Using VASP with PBEsol, we search for the biaxial strain in the (001) plane at which TiSi2C3 (I-4m2) reaches a density of 3.464 g/cm³, within 0.005 g/cm³. Calculations are available only at the following settings: 0, +1, +2 and +3 %.

We start at +3 % and obtain 3.354 g/cm³. The value so far is too low. Since stretching a crystal usually lowers its density, the next setting should lie on the side this indicates, so we try +1 %. It gives 3.423 g/cm³.

From a straight line through the two most recent results, the target lies at about -0.2 %. So the next run is at 0 %, the nearest available setting. It gives 3.462 g/cm³. The result lies within the tolerance, so no further runs are needed.